The target is a net spin moment per atom of 0.308 μB ± 0.006 μB for MnSi (P2_13). The required biaxial strain in the (001) plane is found from LDA runs in VASP. Before these calculations, each structure was relaxed with PBEsol. Calculations are available only at -2.25, -1.5, -0.75 and 0 %.

At -2.25 %, the result is 0.244 μB. The opening run at an extreme setting came out too low, which leaves settings on one side only. At -0.75 %, the value is 0.339 μB. A linear estimate from the last two runs points to about -1.24 %. We run the nearest setting, -1.5 %, and obtain 0.305 μB. With this result within tolerance, the search for 0.308 μB ends.

All runs described above are listed below in the order performed.

| strain (%) | net moment per atom (μB) |
|---|---|
| -2.25 | 0.244 |
| -0.75 | 0.339 |
| -1.5 | 0.305 |